Which biaxial strain in the (100) plane gives RbN2 (I4/mmm) the strain normal to the plane we want?

The task is to find the biaxial strain in the (100) plane at which RbN2 (I4/mmm) has a strain normal to the plane of 0.96 %, within 0.20 %. I use r2SCAN in VASP 6.6.1 for the calculations. Keep in mind that the calculations cover just -1.5, -0.75, +0.75 and +1.5 %. Values in between were not computed.

I start at +1.5 % and get −1.83 %. With the value too low, I look at what we know: a crystal that is stretched in a plane usually gets thinner across it. This points me to −0.75 %, and that run gives 0.91 %. That is within the tolerance, which ends the search.